Runs with MEAM in LAMMPS 22 Jul 2025 were made to find the pressure at which Mg (hcp) had a mean nearest-neighbour distance of 3.1431 Å, within 0.0080 Å. Runs were possible only at the following settings: 0, 2, 4, 6 and 8 GPa.

A first calculation was made at 8 GPa. The result was 3.0349 Å. At this point the result was too low. It is known that pressure usually brings the atoms closer together. The search therefore moved to 4 GPa, which gave 3.0999 Å.

From the last two runs, a linear estimate placed the target near 1.3 GPa. The nearest available setting, 2 GPa, gave 3.1409 Å. This met the tolerance, and no further runs were needed. In total, three runs were made.